**Finding a chosen mean nearest-neighbour distance among crystals that contain nitrogen**

Here the question is which of 10 crystals that contain nitrogen gives a mean nearest-neighbour distance of 1.9004 Å. A deviation of 0.0200 Å is allowed. The mean nearest-neighbour distance is calculated candidate by candidate, using PBE+D3(BJ) in SIESTA.

For each candidate, the mean atomic mass is known in advance. It is shown below.

| candidate | mean atomic mass (u) |
|---|---|
| Si3N4 (P6_3/m) | 20 |
| ZnSnN2 (R-3m) | 53 |
| Zn3AlGaN4 (Cc) | 39 |
| AlGa2N3 (R3) | 35 |
| GaBAsN (P-6m2) | 42 |
| NaNO3 (R-3c) | 17 |
| In4Ag3AuI4N4 (C2) | 96 |
| InAlN2 (Cm) | 42 |
| In2AgAuI2N2 (C2) | 102 |
| Si3Ge3N8 (R3) | 30 |

For crystals that contain nitrogen, earlier results link two properties. When the mean atomic mass is higher, the mean nearest-neighbour distance is mostly larger. The search follows this trend.

The first candidate is Si3Ge3N8. Its mean nearest-neighbour distance comes out at 1.7755 Å. Too low. The next candidate needs a higher mean atomic mass. That is GaBAsN, at 42 u. Its result is 1.9110 Å. This is the crystal we were looking for.